# Finding the pressure that sets the density of TiSi2GeO8 (P-1)

Worked exercise: using r2SCAN in VASP, determine the pressure for which the density of TiSi2GeO8 (P-1) equals 4.777 g/cm³ to within 0.010 g/cm³. It should be borne in mind that the computations are limited to 0, 4, 8, 12 and 16 GPa.

We begin at 8 GPa and obtain 4.919 g/cm³. As the current value is too high and pressure raises the density, the search moves to 0 GPa. This gives 4.784 g/cm³. This meets the target of 4.777 g/cm³ within the tolerance, and the search ends after two runs.